The question is at what biaxial strain in the (10-10) plane the maximum zone-centre phonon frequency without LO shift of Ta2NbN3 (R32) equals 581 cm⁻¹, give or take 2 cm⁻¹. Each run is an LDA calculation in the unnamed code. Keep in mind that runs are restricted to -1.6, -0.8, 0, +0.8 and +1.6 %.

The first run, at 0 %, gives 594 cm⁻¹. The value is above the target. To see which way the setting acts, we try -1.6 % and get 617 cm⁻¹. Drawing a straight line through the last two results gives roughly +0.90 %. The nearest setting we can use is +0.8 %, and it gives 586 cm⁻¹. That step went the right way but not far enough, so the next run is further on, at +1.6 %. It gives 580 cm⁻¹. Good enough. The search is finished. If exactly 581 cm⁻¹ is wanted, interpolation between runs points to about +1.467 %.

All runs described above, in the order they were made:

\begin{tabular}{lr}
\hline
strain (\%) & max. phonon at Γ, no LO shift (cm⁻¹) \\
\hline
0 & 594 \\
-1.6 & 617 \\
0.8 & 586 \\
1.6 & 580 \\
\hline
\end{tabular}